Search over 12 crystals that contain carbon for a band gap of 1.460 eV within 0.200 eV. Method: G0W0@PBEsol in VASP 6.6.1, one candidate per run. Structures: relaxed with PBEsol before these calculations.

Already available for all candidates is the mean atomic mass:

| candidate | structure | mean atomic mass (u) |
|---|---|---|
| CaZnC2O6 | R-3 | 22.55 |
| CaCdC2O6 | R-3 | 27.25 |
| TiSiC2 | R3m | 24.99 |
| NaCNO | R3m | 16.25 |
| HfC | zinc blende | 95.25 |
| BaCSNCl | P2_1/m | 46.17 |
| SiSnC2 | P-4m2 | 42.70 |
| CaCN2 | R-3m | 20.03 |
| GeC | P6_3mc | 42.32 |
| SrC2 | C2/c | 37.21 |
| SiC | P3m1 | 20.05 |
| Si2CO6 | C222 | 18.24 |

For crystals that contain carbon, earlier results link a higher mean atomic mass mostly to a smaller band gap. The next candidate is picked accordingly.

First: CaZnC2O6, giving 6.839 eV.

The result is too high. BaCSNCl, with the higher mean atomic mass of 46.17 u, follows and gives 6.272 eV.

Too high. Next is HfC, whose mean atomic mass is higher (95.25 u). Result: 0.652 eV.

After three runs, the search ends without a match for 1.460 eV. By the results and the guiding rule, the mean atomic mass should fall between 46.17 u and 95.25 u. No untried candidate has a mean atomic mass there. The nearest result was that of HfC, at 0.652 eV.